The question here is at which biaxial strain in the (010) plane the in-plane stress of GeSn3O8 (Pmmm) reaches 3.4 GPa, within 0.5 GPa. We answer it with rigid-ion Morse calculations in LAMMPS. The available settings are -1, -0.5, +0.5 and +1 %, and no others can be run.

Our first run is at +1 %, with a result of 4.7 GPa. We know that more stretching needs more tensile stress. With the current value too high, that points toward -0.5 %, which comes out at -2.6 GPa.

From a straight line through the last two points, the target should be at roughly +0.73 %. At +0.5 %, the nearest setting, we get 2.4 GPa. Between the neighbouring settings +0.5 % and +1 %, the result passes 3.4 GPa, but neither run is close enough to count. The best we have is +0.5 %, with 2.4 GPa. If the result changed linearly between the two, the target would be reached at about +0.72 %.